In this exercise we look for the biaxial strain in the (11-20) plane at which Si4GeSn5 (R3m) has a volume per atom of 26.91 Å³, within 0.06 Å³. The calculations are done with PBEsol in the unnamed code. Runs are available only at -2, -1, 0, +1 and +2 %, and no intermediate settings may be used.

At 0 %, the starting point, the result is 27.07 Å³. At this stage the value is too high. It is known that stretching a crystal usually gives it more volume, and so the setting -2 % should bring the value closer to the target. The run gives 26.49 Å³. If the last two results are joined by a straight line, the target falls at about -0.6 %. We calculate at -1 %, the available setting nearest to it, and get 26.79 Å³. Both neighbouring settings, -1 % and 0 %, miss the target of 26.91 Å³, one from each side, and neither comes within the tolerance. We therefore take the closer, -1 %, with 26.79 Å³. A linear estimate between the two results suggests that the target would be met at about -0.6 %, a setting not among those available.

The following table brings the runs together in the order in which they were made, so the steps of the exercise can be followed at a glance.

```
strain (%)  volume per atom (Å³)
0                          27.07
-2                         26.49
-1                         26.79
```